### A wanted band gap for GaAlN2 (P-4m2), reached by changing the biaxial strain in the (001) plane

At which biaxial strain in the (001) plane does the band gap of GaAlN2 (P-4m2) come to 2.79 eV? The tolerance is 0.01 eV. Runs are done with PBE in FLEUR. The crystal structures were relaxed beforehand with PBEsol. Calculations can be done for 0, +0.8, +1.6 and +2.4 % and for no other settings.

The first run is at 0 %. It gives 2.85 eV.

Run one was at an extreme setting. The value was above the target. Only one direction is left to search. +1.6 % was tried next. Result: 2.79 eV.

This lies within the tolerance. The search ends.